### Search for a target change in volume per atom among point defects in crystals that contain cadmium

Among 11 point defects in crystals that contain cadmium, one is sought whose change in volume per atom equals 0.8 % within 0.1 %. Each candidate is calculated in turn with LDA in SIESTA 5.4.2.

Earlier calculations give the distance to the site's neighbours of each candidate, as listed in the following table.

| candidate | crystal structure | defect | mean distance to neighbours (Å) |
|---|---|---|---|
| Cd4PbSe5 | Imm2 | 12.5% Al | 2.404 |
| Mg3ZnCd2Se6 | Cm | 8.33% P | 2.467 |
| Ca2Cd6SiGe | P4mm | 8.33% In | 2.924 |
| ZnCd3Se4 | P-43m | Li-doped, cell of 32 atoms | 2.462 |
| CdAs2 | I4_122 | Au-doped, cell of 24 atoms | 2.580 |
| HgCdTe2 | R3m | Li-doped, cell of 28 atoms | 2.658 |
| MgCdI2Br2 | Pmm2 | Se-doped, cell of 24 atoms | 2.559 |
| CdCu2SnTe4 | I-42m | Mg-doped, cell of 32 atoms | 2.767 |
| CdS | zinc blende | Se-doped, cell of 32 atoms | 2.584 |
| CdPbI4 | P3m1 | In-doped, cell of 24 atoms | 3.099 |
| Cd3Te2Se | P3m1 | Bi-doped, cell of 36 atoms | 2.796 |

In earlier results for point defects in crystals that contain cadmium, those with a larger distance to the site's neighbours mostly had a larger change in volume per atom. The search relies on this trend when choosing candidates.

1. The first candidate is Bi-doped Cd3Te2Se, whose change in volume per atom comes out as 0.3 %.
2. The result lies below the target, so the search turns to Ca2Cd6SiGe with 8.33% In, whose distance to the site's neighbours of 2.924 Å is larger. Its calculated value is 0.8 %.

Since this result is within the tolerance of the target value, the search among the candidates is complete.